# Search for a target effective electron mass among crystals of space group P4/mbm

The question is which of 10 crystals of space group P4/mbm has an effective electron mass of 0.369 mₑ, within 0.020 mₑ. The effective electron mass is calculated with PBE in VASP 6.6.1, one candidate at a time. Values of the minimum direct gap from earlier calculations are available for all candidates and are given in the table.

| candidate | minimum direct gap (eV) |
|---|---|
| Sr2ZrHfO6 | 3.88 |
| KSrI3 | 3.46 |
| Sr2HfSnO6 | 2.70 |
| Li2HCl | 3.09 |
| RbTlF4 | 2.76 |
| CsPbI3 | 1.59 |
| CsGeI3 | 0.63 |
| SrSnO3 | 1.90 |
| CsSnI3 | 0.62 |
| KSrCl3 | 4.73 |

The choice was guided by earlier results for crystals of space group P4/mbm, in which a larger minimum direct gap usually accompanied a larger effective electron mass.

For SrSnO3, the first crystal calculated, the effective electron mass is 0.268 mₑ.

Too low a value calls for a larger minimum direct gap, so Sr2HfSnO6, with 2.70 eV, follows and gives 0.365 mₑ.

This crystal is therefore the one that was sought, and the search ended there.